We looked for the pressure that brings the mean nearest-neighbour distance of AlGaIn6N8 (Pm) to 2.041 Å, with a tolerance of 0.002 Å, using PBE in VASP. Only the settings 0, 3, 6, 9 and 12 GPa were possible for the runs.

At 0 GPa, the result is 2.078 Å. So far the value is too high. We know that pressure usually brings the atoms closer together, so the next step was 6 GPa, which gave 2.052 Å. Drawing a straight line through the last two results puts the target near 8.5 GPa, so we ran the closest available setting, 9 GPa, and got 2.040 Å. This is close enough to 2.041 Å, and we are done after three runs.